### Which of the crystals that contain arsenic has the wanted minimum direct gap?

This search covers 12 crystals that contain arsenic. The target is a minimum direct gap of 2.543 eV, within 0.080 eV. We run PBEsol in VASP 6.6.1 for one candidate at a time.

We already know the mean nearest-neighbour distance of every candidate from earlier calculations:

```
candidate	structure	mean nearest-neighbour distance (Å)
Al3B2As5	R3m	2.24
B2AsP	P3m1	1.99
AlGaIn2As2P2	Pmm2	2.45
Al2InSbAs2	I-4m2	2.54
Al4Bi2SbAs	P-42m	2.59
SbAsO4	I4_1/a	1.83
B5As2P3	R3m	1.97
Al4Sb2AsP	P3m1	2.50
Al4Sb2AsP	Pm	2.47
Al5SbAs4	Cm	2.48
Al5As2P3	Cm	2.39
Al2In4As3P3	Pmm2	2.50
```

Among crystals that contain arsenic, the minimum direct gap is mostly smaller where the mean nearest-neighbour distance is larger. This is known from earlier results. We choose candidates with it in mind.

For Al2InSbAs2, the first candidate, the minimum direct gap is 0.618 eV. The value is below the target. So the next crystal should have a smaller mean nearest-neighbour distance. B5As2P3 has 1.97 Å, and it gives 2.567 eV. The search ends here, after two runs. This is the crystal we looked for.